For TaNbO5 (Pm), the biaxial strain in the (010) plane is sought at which the density comes to 6.096 g/cm³, within 0.020 g/cm³. Each run is a calculation with PBE in VASP 6.6.1. The set of settings at which calculations were possible is limited to -1.2, 0, +1.2 and +2.4 %.

The first calculation, at +2.4 %, gives 5.730 g/cm³. At this stage the result is too low. It is known that stretching a crystal usually lowers its density, and the search therefore moves to 0 %. This setting gives 5.952 g/cm³. A linear estimate from the last two runs places the target near -1.6 %. The closest setting that can be used is -1.2 %, and there the value is 6.085 g/cm³. This lies within the tolerance around the target of 6.096 g/cm³, and the search ends after three runs.

A summary of all runs, in the sequence in which they were made, is provided below.

| strain (%) | density (g/cm³) |
|---|---|
| 2.4 | 5.730 |
| 0 | 5.952 |
| -1.2 | 6.085 |